This search goes through 11 crystals of space group R3m to find a density of 6.9 g/cm³, within 0.1 g/cm³. One candidate is calculated at a time, using rev-vdW-DF2 in VASP 6.6.1.

The mean atomic mass is already known for every candidate:

```json
[
  {"candidate": "InSnBiTe4", "mean atomic mass (u)": 136.1},
  {"candidate": "K2TaNbO6", "mean atomic mass (u)": 44.8},
  {"candidate": "SnPb4Te4Se", "mean atomic mass (u)": 153.7},
  {"candidate": "GeSnTeS", "mean atomic mass (u)": 87.8},
  {"candidate": "PdBrCl", "mean atomic mass (u)": 73.9},
  {"candidate": "ZrSi4Ge3C2", "mean atomic mass (u)": 44.5},
  {"candidate": "ScGe2BiSe5", "mean atomic mass (u)": 88.2},
  {"candidate": "SrSiS3", "mean atomic mass (u)": 42.4},
  {"candidate": "Si6Ge2SnC5", "mean atomic mass (u)": 35.2},
  {"candidate": "TiPbS3", "mean atomic mass (u)": 70.2},
  {"candidate": "NiSnS3", "mean atomic mass (u)": 54.7}
]
```

In crystals of space group R3m, as earlier results show, the density mostly rises with the mean atomic mass: a higher mean atomic mass goes with a higher density. This guides the search.

The first calculation, for PdBrCl, gives 5.5 g/cm³. Since the value is too low, InSnBiTe4 is chosen next for its higher mean atomic mass, 136.1 u. It gives 6.9 g/cm³. That settles it: this is the crystal that was looked for.